Finding a crystal with a given maximum zone-centre phonon frequency without LO shift among crystals that contain niobium

The aim was to find, among 16 crystals that contain niobium, one whose maximum zone-centre phonon frequency without LO shift is 610.70 cm⁻¹ to within 20.00 cm⁻¹, calculating candidates one after another with PET-OMat-S in UPET. From earlier calculations, the candidates have the following values of volume per atom.

```
candidate                 volume per atom (Å³)
NbCu (WC type)                          15.568
HfTi3Nb2N6 (P4/mmm)                     10.520
Ta2Nb2WB5 (R-3m)                        12.005
KNbO3 (cubic perovskite)                13.341
NbAl5 (P6_322)                          16.309
HfNbW2Si4 (Pmm2)                        16.070
NbCo2Mo (P4mm)                          13.873
ZrTiNb2Si4 (Pmm2)                       16.334
TiNbAl6 (C2/m)                          15.947
NbVN (P3m1)                             12.333
Ta2Nb3CN4 (I4/mmm)                      11.096
Nb3V3Mn2 (R3m)                          14.507
Ti2NbAlRu4 (R-3m)                       14.764
NbW2Mo (P4mm)                           16.533
Nb2Cr2SiC3 (P3m1)                       11.273
TiNbN2 (P-6m2)                          10.490
```

Earlier results for crystals that contain niobium show that those with a larger volume per atom mostly have a lower maximum zone-centre phonon frequency without LO shift, which guides the choice among these candidates.

A first calculation for Ti2NbAlRu4 yields a maximum zone-centre phonon frequency without LO shift of 299.13 cm⁻¹. The result is under the target, so the next choice was HfTi3Nb2N6, with its smaller volume per atom of 10.520 Å³. It gives 618.04 cm⁻¹. The result falls within the tolerance, so this is the crystal the search was looking for.